A crystal with a set transverse speed of sound, chosen from crystals that contain tin

The task is to find, among 13 crystals that contain tin, a crystal whose transverse speed of sound lies within 0.100 km/s of 2.651 km/s. Candidates are calculated one after the other with r2SCAN in the unnamed plane-wave code. Values of the mean nearest-neighbour distance for all candidates come from earlier calculations and are shown here.

| candidate | structure | mean nearest-neighbour distance (Å) |
|---|---|---|
| InAu2Sn | P-6m2 | 2.830 |
| CeSnO4 | R-3m | 2.229 |
| Ge3Sn3N8 | Imm2 | 1.993 |
| Cu2ZnSnS4 | I-42m | 2.320 |
| AuSn | NiAs type | 2.838 |
| Si4SnC5 | P3m1 | 1.901 |
| ZnAg2SnS4 | I-42m | 2.411 |
| SiGe2Sn3N8 | Cm | 1.959 |
| BaSnO3 | cubic perovskite | 2.237 |
| Ba2TiSnO6 | Fm-3m | 2.171 |
| Si3Sn3N8 | Imm2 | 1.898 |
| ZnCuAgSnS4 | I-4 | 2.349 |
| PtSn | NiAs type | 2.746 |

Since earlier results for crystals that contain tin show that those with a larger mean nearest-neighbour distance mostly have a lower transverse speed of sound, the mean nearest-neighbour distance of each candidate offered a guide to where its transverse speed of sound would lie.

Starting with InAu2Sn, the calculation gives 1.399 km/s.

This is too low, so a crystal with a smaller mean nearest-neighbour distance is next: ZnAg2SnS4, whose mean nearest-neighbour distance is 2.411 Å. It gives 1.938 km/s.

With the value too low, a candidate with a smaller mean nearest-neighbour distance follows. BaSnO3, whose mean nearest-neighbour distance is 2.237 Å, gives 3.787 km/s.

According to a straight line through the last two results, a mean nearest-neighbour distance of about 2.344 Å should meet the target. The closest of the remaining crystals is ZnCuAgSnS4, with 2.349 Å, which gives 2.250 km/s.

A straight line through the last two results puts the target at a mean nearest-neighbour distance of about 2.320 Å. Of the candidates left, Cu2ZnSnS4 comes nearest (2.320 Å), and it gives 2.631 km/s.

The search ends here, as this crystal is the one that was looked for.